Task: among 9 crystals of space group I4/mmm, find one with a density of states near the Fermi level of 0.443 states/eV per atom, within 0.030 states/eV per atom. Method: r2SCAN+rVV10. Program: the unnamed code. One candidate per run. Before these calculations, the structures had been relaxed with PBEsol. The candidates, with their known mean atomic mass:

| candidate | mean atomic mass (u) |
|---|---|
| LaMo2B2 | 70 |
| BaCo2As2 | 81 |
| LaAu2B2 | 111 |
| CaCo2P2 | 44 |
| HoOs2Ge2 | 138 |
| Co2NiSi6 | 38 |
| HoOs2Sn2 | 157 |
| LaCo2B2 | 56 |
| FeNi2 | 58 |

The choice uses a trend seen before in crystals of space group I4/mmm. Crystals of this kind with a higher mean atomic mass mostly have a higher density of states near the Fermi level.

1. The search starts with BaCo2As2. Result: 0.752 states/eV per atom.
2. The last result is too high, so the search moves to a lower mean atomic mass. CaCo2P2 (44 u) gives 0.453 states/eV per atom.

This is the crystal we were looking for. No further candidate is needed.